We look for a minimum direct gap of 0.650 eV, within 0.100 eV, among 11 crystals of space group R3m. Each candidate is calculated separately. The method is rSCAN, the program VASP.

We already have the volume per atom for all candidates from earlier calculations. They are listed below.

```
candidate   volume per atom (Å³)
TiSiC2                      11.7
Al3B2As3P2                  18.2
Al2O3                        9.0
MgHgTeSe                    31.0
GaAlSb2                     29.2
HfSiC2                      13.1
Al3InP4                     21.7
YAlO3                       12.2
Si3Ge7                      22.0
BaTiO3                      13.1
ZrSiC2                      13.3
```

We choose the next candidate with a rule from earlier results. For crystals of space group R3m, the minimum direct gap is mostly smaller when the volume per atom is larger. We begin with ZrSiC2 and obtain 1.291 eV. Too high. We need a larger volume per atom, so we take Al3InP4 (21.7 Å³). It gives 2.453 eV. The result for Al3InP4 moved away from the target, against the rule of thumb. So the volume per atom is not all that counts. We continue the search. To bring the value down, you take MgHgTeSe, with a larger volume per atom (31.0 Å³), and obtain 0.626 eV. With this crystal the search is complete.